### Target band gap: a search through crystals that contain aluminium

Of 14 crystals that contain aluminium, one was sought with a band gap of 1.029 eV, within 0.100 eV. The band gap was calculated candidate by candidate, using PBE in VASP. Before these runs, the structures had been relaxed using r2SCAN. Listed below is the mean atomic mass of each candidate, known in advance.

| candidate | structure | mean atomic mass (u) |
|---|---|---|
| Al2Ru | I4/mmm | 52 |
| Sc4AlGaN6 | C2/m | 30 |
| Al2GaAs3 | P3m1 | 58 |
| Al2B4P3N3 | C2 | 19 |
| Nb3Al | Immm | 76 |
| AlGa2In3Sb6 | Cm | 103 |
| GaAl3N4 | Pm | 26 |
| Al2O3 | Pna2_1 | 20 |
| ScAlIn2N4 | Cm | 45 |
| NaMgAlSe3 | C2/c | 52 |
| Al5CuW2 | P4/mmm | 71 |
| AlB2N3 | I-4m2 | 15 |
| AlIn2As3 | I-4m2 | 80 |
| AlIn7AsN7 | Pm | 63 |

Guide for the choice: in earlier results for crystals that contain aluminium, those with a higher mean atomic mass mostly had a smaller band gap.

1. Started with AlGa2In3Sb6, which gave 0.000 eV.
2. To bring the value up toward the target, a lower mean atomic mass was tried: AlIn2As3, at 80 u, which gave 0.306 eV.
3. The last two results, joined by a straight line, placed the target near a mean atomic mass of 26 u. The nearest candidate left, GaAl3N4 at 26 u, was run next and gave 3.591 eV.
4. A linear estimate gave a mean atomic mass of about 68 u for the target. Among the remaining crystals, Al5CuW2 (71 u) came nearest. It gave 0.000 eV.
5. Linear estimate from the last two results: target at a mean atomic mass of about 58 u. Closest remaining candidate was Al2GaAs3 (58 u). Result: 1.093 eV.

Its result lay within the tolerance, so this was the crystal looked for. The search ended after five runs.